We want to find the strain along [001] under uniaxial stress at which Al5AsP4 (I-4) has a transverse strain of 0.4 %, give or take 0.1 %. To get there we run r2SCAN calculations in VASP 6.6.1. The list of possible settings is short: -2.4, -1.2, +1.2 and +2.4 %. Nothing outside that list can be run.

First we try +2.4 %. The result is −0.7 %. The result is too low. It helps to recall that a crystal that is stretched in one direction usually shrinks across it. Following that, we try −1.2 %, which gives 0.4 %. That falls within the tolerance, so we are done.